Which share of Sb replaced by As brings the mean nearest-neighbour distance of Ga3InSb4 (Amm2) to 2.718 Å, within 0.010 Å, can be answered with PET-OMat-S calculations in UPET, and that is what was done here. The choice is restricted to 0, 25, 50, 75 and 100 %, since those are the only settings at which runs can be made.

A first calculation at 75 % comes out at 2.567 Å.

That is lower than wanted. To find out in which direction to move, a second run was done at 100 %, with the result 2.514 Å.

Drawing a straight line through the two most recent points puts the target near 4 %, so the next run is at 0 %, the closest setting available, and it yields 2.716 Å.

That meets the target within the tolerance, so we can stop here.